Locating the biaxial strain in its plane at which VFeBr6 (single layer) reaches a target mean nearest-neighbour distance

The question is which biaxial strain in its plane brings the mean nearest-neighbour distance of VFeBr6 (single layer) to 2.5239 Å, within 0.0007 Å. Calculations with SevenNet-l3i5 in SevenNet 0.13.0 answer it. Runs are available only at -1.6, -0.8, 0, +0.8 and +1.6 %.

The first run, at 0 %, gives 2.5306 Å.

Current result: too high. Because stretching a crystal usually moves its atoms apart, the search moves to -1.6 %. Result: 2.5242 Å.

The target is 2.5239 Å, and this result is within tolerance. The search ends after two runs.